**Biaxial strain in the plane normal to [001] required for a given pressure of SiC (P6_3mc)**

This entry determines the biaxial strain in the plane normal to [001] at which the pressure of SiC (P6_3mc) reaches -7.8 GPa, within 0.4 GPa, using PBE calculations in the unnamed code. Of all possible settings, only +0.75, +1.5, +2.25 and +3 % are covered by calculations.

Starting at +1.5 % yields -5.4 GPa. The value so far is too high. Since stretching a crystal lowers the pressure in it, the next setting is +2.25 %, on the side this points to. It gives -7.9 GPa. With that, the result lies within the tolerance, and the search stops after two runs. By interpolation, the setting for exactly -7.8 GPa is about +2.220 %.